## Screening crystals that contain lead for a wanted value of minimum direct gap

Question: which of these 13 crystals that contain lead reaches a minimum direct gap of 1.50 eV, within 0.08 eV? I answer it by calculating candidates one by one with r2SCAN in VASP 6.6.1.

For each candidate I already know the formation energy from earlier calculations:

```json
[
  {"candidate": "PbP2H5CI3 (Amm2)", "formation energy (eV/atom)": -0.0775},
  {"candidate": "GaPbBO4 (Pnma)", "formation energy (eV/atom)": -2.1216},
  {"candidate": "Cs2Pb2Br5Cl (Fmm2)", "formation energy (eV/atom)": -1.6464},
  {"candidate": "Cs4CdPb3Br12 (Im-3m)", "formation energy (eV/atom)": -1.5892},
  {"candidate": "HfPbO3 (R3m)", "formation energy (eV/atom)": -2.8592},
  {"candidate": "SrSn2PbO6 (P4/mmm)", "formation energy (eV/atom)": -2.0309},
  {"candidate": "HfPbO3 (I4/mcm)", "formation energy (eV/atom)": -2.8486},
  {"candidate": "Zn2PbO4 (Cmmm)", "formation energy (eV/atom)": -1.3534},
  {"candidate": "Ag2PbO2 (I4_1/amd)", "formation energy (eV/atom)": -0.4899},
  {"candidate": "ScNbPb2O6 (Amm2)", "formation energy (eV/atom)": -2.5606},
  {"candidate": "Cs4CaPb3Br12 (Im-3m)", "formation energy (eV/atom)": -1.7830},
  {"candidate": "ScTaPb2O6 (Fm-3m)", "formation energy (eV/atom)": -2.6093},
  {"candidate": "Cd2Pb3Se5 (C2/m)", "formation energy (eV/atom)": -0.6492}
]
```

In earlier results for crystals that contain lead, the minimum direct gap is mostly smaller when the formation energy is higher. This tells me which candidate to try.

First I calculate Cs4CaPb3Br12: 2.84 eV.

The result is above the target. Next I try Ag2PbO2, whose formation energy is higher (−0.4899 eV/atom), and obtain 1.55 eV.

That matches the target of 1.50 eV within the tolerance, so I stop here.